**Locating a specified density of states near the Fermi level among crystals that contain ruthenium**

This memo records a search among 10 crystals that contain ruthenium for a density of states near the Fermi level of 1.45 states/eV per atom within 0.05 states/eV per atom, calculating one candidate at a time with PBE in VASP.

Known mean atomic mass for all candidates:

| candidate | structure | mean atomic mass (u) |
|---|---|---|
| CoPdRu2Si2 | P-6m2 | 70.61 |
| Pd2RuMo3Si3 | P3m1 | 76.22 |
| Ba2ZrRuO6 | P4/mmm | 56.29 |
| CoAgRu2 | Pmmm | 92.24 |
| Al4CuRu | R-3m | 45.42 |
| Al4NiRhRu2 | R-3m | 58.96 |
| Ru4SiPb | P-6m2 | 106.59 |
| NiRu | P2/m | 79.88 |
| Ti3Al3Ru2 | Pmm2 | 53.34 |
| NiPtRu3Si5 | P4mm | 69.74 |

The choice of candidate follows a trend seen in earlier results for crystals that contain ruthenium. There, a higher mean atomic mass mostly comes with a higher density of states near the Fermi level. Candidate 1: Ti3Al3Ru2. Result: 0.81 states/eV per atom. The result is below the target, so the next candidate has a higher mean atomic mass: Pd2RuMo3Si3, at 76.22 u. It gives 0.53 states/eV per atom. Contrary to expectation, the result for Pd2RuMo3Si3 moved away from the target. This shows that the mean atomic mass does not account for everything. The search continues from here. Since the value falls short of the target, CoAgRu2 is chosen next for its higher mean atomic mass of 92.24 u. Result: 1.42 states/eV per atom. This crystal meets the target of 1.45 states/eV per atom within tolerance. The search ends after three runs.